Here we look for a crystal with a minimum direct gap of 4.19 eV, within 0.20 eV, among 11 crystals of space group R-3c. One candidate at a time is calculated with AM05 using SIESTA. From earlier calculations we already know the volume per atom of each candidate. The table lists them.

```
candidate  volume per atom (Å³)
ScBO3                       9.9
La2O3                      17.4
InBO3                      10.7
LaAlO3                     10.9
LuBO3                      11.3
Sc2Se3                     23.9
In2O3                      13.1
AlBO3                       8.0
GaBO3                       8.7
ZnCO3                       9.4
InF3                       14.2
```

What do earlier results for crystals of space group R-3c tell us? Mostly, a larger volume per atom goes together with a smaller minimum direct gap, and we will let this guide the choice. First on the list is In2O3, which gives a minimum direct gap of 1.01 eV. Because the result is too low, we choose AlBO3, whose volume per atom of 8.0 Å³ is smaller. Its result is 5.83 eV. From the last two results, a linear estimate points to a volume per atom of roughly 9.7 Å³. We try ScBO3, whose volume per atom of 9.9 Å³ is nearest, and obtain 4.26 eV. Here we have found the crystal we wanted, after three runs.